At which strain along [100] under uniaxial stress does the mean nearest-neighbour distance of In4B4Sb5As3 (Pmm2) reach 2.3768 Å, within 0.0006 Å? This is answered with PBEsol calculations in VASP 6.6.1. Only the following settings can be run: -1.5, -0.75, 0, +0.75 and +1.5 %.

At 0 % the result is 2.3732 Å. Current value: too low. Because stretching a crystal usually moves its atoms apart, the search moves toward +0.75 %. Result: 2.3766 Å. Since this lies within the tolerance, the setting is accepted and the search ends.